## Finding the biaxial strain in the (0001) plane that gives Sn3N4 (P6_3/m) a chosen density

The target is a density of 5.584 g/cm³ for Sn3N4 (P6_3/m), with a tolerance of 0.010 g/cm³. Runs with PET-MAD-S 1.6 in UPET 0.3.1 are made at different values of the biaxial strain in the (0001) plane until it is met. Runs can be carried out at 0, +1, +2 and +3 %, and at no other setting.

The initial run is made at 0 % and gives 5.836 g/cm³. The value so far is too high. It is known that stretching a crystal usually lowers its density. The next run therefore uses +1 %, which gives 5.753 g/cm³. Drawing a straight line through the two latest points places the target near +3.0 %. The run is made at +3 %, the nearest available setting, and gives 5.587 g/cm³. The target of 5.584 g/cm³ is thus met within the tolerance. The search ends after three runs.